The task here is to find the pressure at which the change in volume per atom of Ni3PdSi2Ge2 (Pm) comes to -5.87 %, within 0.20 %. We answer it by calculation with PBE in SIESTA. Only a discrete set of settings can be examined here, namely 2.5, 5, 7.5 and 10 GPa.

The search starts at 5 GPa, where the calculation gives -3.21 %.
This is too high, and a single run does not tell us in which direction to move, so a second run is made at 10 GPa. It gives -5.93 %.
With this result inside the tolerance, the search is complete. It took two runs.
For completeness, interpolation between the runs gives about 9.89 GPa for exactly -5.87 %.